It was to be determined at which share of V replaced by Nb the mean nearest-neighbour distance of V3Ni (Pm-3n) comes to 2.3733 Å within 0.0040 Å. Calculations were performed with the unnamed plane-wave code at the HSE06 level. Only the settings 0, 16.7, 66.7, 83.3 and 100 % can be used for the runs.

At 16.7 %, a value of 2.3857 Å was obtained in the first run. With the value above the target and only one run available, a second point was required. At 83.3 %, 2.5515 Å was obtained. The last step led away from the target. Accordingly, the next calculation was performed at 0 %, on the other side, yielding 2.3746 Å. This lies within the tolerance, and the search is ended.